My question here is simple: what strain along [1-100] under uniaxial stress brings the density of ZnPbSeS (P3m1) to 6.334 g/cm³, give or take 0.004 g/cm³? To find out, I ran MACE-MPA-0+D3(BJ) calculations in MACE 0.3.16. Only the following settings could be computed: -1.5, -0.75, 0, +0.75 and +1.5 %.

The first calculation, at +1.5 %, comes out at 6.267 g/cm³. So far the value was too low. It is well established that stretching a crystal usually lowers its density, so the next setting to try was 0 %, and it gave 6.314 g/cm³. Drawing a straight line through the last two results, I expect the target near -0.64 %. I ran the closest available setting, -0.75 %, and got 6.335 g/cm³. That result lies within the tolerance, so three runs were all it took.